Which of 8 films with (001) faces comes to an electron affinity of 2.66 eV, give or take 0.09 eV? To find out, r2SCAN calculations in VASP are run for one candidate at a time. Atomic positions and cells were taken from a prior relaxation with PBEsol. Values of the band gap from earlier calculations are available for all candidates and are shown below.

\begin{tabular}{lrrr}
\hline
candidate & crystal structure & film & band gap (eV) \\
\hline
AgAsO2(001) & C2 & 18.9 Å & 2.55 \\
PbTe(001) & rock salt & 12.9 Å & 1.33 \\
NbGaO4(001) & C2/m & 12.6 Å & 3.76 \\
Li2CO3(001) & C2/c & 5.6 Å & 5.77 \\
TeO2(001) & P4\_32\_12 & 9.3 Å & 2.71 \\
MgF2(001) & rutile & 7.6 Å & 6.86 \\
NiWO4(001) & P2/c & 7.4 Å & 1.46 \\
Ge3Sn(001) & C2/m & 7.2 Å, H-capped & 1.33 \\
\hline
\end{tabular}

Among films with (001) faces, a larger band gap has generally gone together with a smaller electron affinity in earlier results, which helps to decide which candidate to try.

The search opens with MgF2(001), for which the result is 1.35 eV.

The value is too low, which points to a smaller band gap. The next choice, Li2CO3(001) at 5.77 eV, yields 0.62 eV.

With Li2CO3(001) the value went the wrong way, despite what the band gap suggested, so more than the band gap is at work here. Further candidates follow. Since the result lies below the target, the next candidate should have a smaller band gap. The crystal TeO2(001), with 2.71 eV, gives 2.68 eV.

The value is close enough to the target of 2.66 eV, so the search ends with this crystal.